At which biaxial strain in the (010) plane does the volume per atom of Si3Ge2SnN8 (Pm) come to 12.103 Å³, within 0.050 Å³? This is determined with PET-MAD-S 1.6 in UPET 0.3.1. Calculations are available for -2.4, -1.2, 0, +1.2 and +2.4 % only.

Starting at 0 %, a value of 11.882 Å³ is obtained. So far the value is too low. +2.4 % is tried next, since stretching a crystal usually gives it more volume. It gives 12.351 Å³. The target is estimated at about +1.1 % by a straight line through the last two points. A run at +1.2 %, the nearest available setting, gives 12.114 Å³. With this, the tolerance is satisfied. In total, three runs were made.